## The ionisation energy of films with (100) faces: a search for a target value

The task is to find, among 15 films with (100) faces, a crystal with an ionisation energy of 5.96 eV, give or take 0.10 eV. Calculations with HSE06@PBE, carried out in GPAW 26.7.0, are made for one candidate after another. It should be kept in mind that the geometries come from a prior relaxation with r2SCAN.

Earlier calculations give the band gap of each candidate, and these values are listed in the table below.

| candidate | crystal structure | film | band gap (eV) |
|---|---|---|---|
| GeSiC2(100) | P-4m2 | 7.9 Å, H-capped | 3.05 |
| ZnCd2SeS2(100) | I-4m2 | 8.1 Å | 2.39 |
| LiC(100) | Immm | 10.9 Å | 4.64 |
| Al4GaP5(100) | Imm2 | 5.8 Å | 1.15 |
| ZnCdHgTe3(100) | Imm2 | 9.0 Å | 1.77 |
| AlGa2Sb3(100) | I-4m2 | 4.4 Å | 1.59 |
| CsBaI3(100) | Pnma | 9.1 Å | 4.62 |
| Ga2O3(100) | C2/m | 6.0 Å | 3.92 |
| Pb2SeS(100) | P4/nmm | 8.6 Å | 1.70 |
| SiGeO4(100) | Cmmm | 15.2 Å | 4.82 |
| Cd6TeS5(100) | C2 | 18.9 Å | 1.90 |
| SrHBr(100) | P4/nmm | 10.5 Å | 4.68 |
| GaInAg2Se4(100) | I-4 | 6.0 Å | 1.54 |
| Ga2InAs2P(100) | Imm2 | 8.1 Å | 1.82 |
| MgCd2S3(100) | Pmn2_1 | 6.1 Å | 3.15 |

Earlier results for films with (100) faces show that those with a larger band gap mostly have a higher ionisation energy as well. This trend guides the choice of which candidate to try next.

1. We start with LiC(100), for which the calculation gives 6.91 eV.
2. Since the value lies above the target, we turn to a crystal with a smaller band gap, namely Ga2O3(100) with 3.92 eV, and obtain 8.34 eV.
3. Ga2O3(100) brings the value further from the target, contrary to the guide. The band gap is therefore not all that counts, and the search continues. Being above the target, the result points toward a smaller band gap, so we calculate GaInAg2Se4(100) (1.54 eV) and find 6.18 eV.
4. A straight line through the last two results puts the target at a band gap of about 1.30 eV. Of the candidates left, Al4GaP5(100) comes nearest, at 1.15 eV, and it gives 6.02 eV.

This crystal is therefore the one the search was looking for.